For Zn7HgS8 (Pm), I searched for the share of S replaced by Se that gives a lattice parameter c of 12.804 Å within 0.030 Å, using PBE in VASP. There are no runs outside 0, 12.5, 50, 87.5 and 100 %, so intermediate settings cannot be checked.

The initial calculation at 50 % gives 13.110 Å. The value is above target. To find the direction, a second run at 12.5 % gives 12.867 Å.

The last two runs, joined by a straight line, reach the target at roughly 3 %. At 0 %, the nearest possible setting, the result is 12.795 Å. That is within the tolerance of the target, so the search stops here after three runs.

The table below lists every run from this procedure in the order it was carried out.

```
share replaced (%),c (Å)
50,13.110
12.5,12.867
0,12.795
```